For Mg2AsI (R3m), the minimum optical phonon frequency depends on biaxial strain in the (0001) plane. The aim is a value of 41.84 cm⁻¹, within 0.50 cm⁻¹. The calculations are done with PBEsol in VASP 6.6.1. The settings at which a calculation may be performed are restricted to -3, -1.5, 0, +1.5 and +3 %.

At 0 %, the first run yields 39.84 cm⁻¹. The value is too low. With one run, the direction is open. A second run at +3 % yields 43.17 cm⁻¹. A straight line through the last two runs reaches the target at about +1.8 %. The nearest available setting is +1.5 %. It gives 41.89 cm⁻¹. This result is within the tolerance. In total the search used three runs.